This section seeks the share of Li replaced by Na that brings the maximum zone-centre vibration frequency of Li2O (antifluorite) to 707 cm⁻¹ within 20 cm⁻¹, using a series of PBE calculations in VASP 6.6.1. The set of settings at which calculations were possible is limited to 0, 25, 87.5 and 100 %.

At 25 %, the initial run yields 567 cm⁻¹. Being too low, the first value calls for a second run, since the appropriate direction cannot be inferred from one result. At 0 %, the value is 717 cm⁻¹. This lies within the tolerance around the target of 707 cm⁻¹, and the search ends after two runs.